Calculations with SevenNet-l3i5 in SevenNet are used to search 13 crystals of three elements for a shear modulus of 65 GPa, within 3 GPa. One candidate is calculated at a time.

Values of the volume per atom from earlier calculations are available for all candidates and are tabulated below.

| candidate | volume per atom (Å³) |
|---|---|
| NaAlSi (P4/nmm) | 20.811 |
| Ni2CuSn3 (R-3c) | 17.894 |
| Co2NiCu (I4/mmm) | 11.103 |
| TiVSi4 (F222) | 13.284 |
| NiPtSi (half-Heusler) | 14.137 |
| Al3As2P (P3m1) | 22.476 |
| Ca5Te4O (I4/mmm) | 29.773 |
| Hf3NbO8 (C222) | 14.110 |
| InCu2N (R-3m) | 13.673 |
| Ag8OF3 (P-3m1) | 15.512 |
| W3P2N (P-62c) | 12.662 |
| HfTaSi (Ima2) | 17.441 |
| HfWO4 (Pc) | 11.744 |

Previous results for crystals of three elements suggest that a larger volume per atom is mostly accompanied by a lower shear modulus. The next candidate is chosen on this basis. The search begins with Al3As2P. Its shear modulus is calculated as 34 GPa. The result lies below the target, so HfTaSi is taken next because of its smaller volume per atom of 17.441 Å³. It gives 63 GPa. This is the crystal that was sought, and the search ends.